Setting biaxial strain in the (0001) plane to reach a chosen maximum zone-centre phonon frequency without LO shift in BP (wurtzite)

This brief records a search for the biaxial strain in the (0001) plane that brings the maximum zone-centre phonon frequency without LO shift of BP (wurtzite) to 826.5 cm⁻¹, to within 2.0 cm⁻¹, using PBEsol as implemented in Quantum ESPRESSO. The admissible settings are limited to -1, 0, +1 and +2 %.

The run at 0 % returns 807.9 cm⁻¹. The value falls short of the target, and one run alone does not indicate the direction of change. A second run at −1 % yields 827.1 cm⁻¹. The target is thereby reached within the tolerance, which ends the search after a total of two runs.